At which pressure does the mean nearest-neighbour distance of Si3N4 (P6_3/m) reach 1.7211 Å, within 0.0020 Å? Calculations with SevenNet-l3i5 in SevenNet answer this. Calculations are available only at 0, 5, 10 and 15 GPa.

The first run, at 0 GPa, gives 1.7443 Å. So far the value was too high. The search moved to 10 GPa because pressure usually brings the atoms closer together. This run gave 1.7214 Å. This is close enough to the target. The search took two runs in all.